Finding the strain along [110] under uniaxial stress that gives MgS (rock salt) a chosen density

The question is which strain along [110] under uniaxial stress brings the density of MgS (rock salt) to 2.604 g/cm³, within 0.004 g/cm³. Calculations with PBE in VASP 6.6.1 answer it. The available settings are -3, -1.5, 0, +1.5 and +3 %. No others can be run.

Starting at 0 % yields 2.627 g/cm³. The value so far is too high. It is known that stretching a crystal usually lowers its density. This points to +1.5 %. The run there gave 2.605 g/cm³. The result lies within the tolerance. No further runs are needed.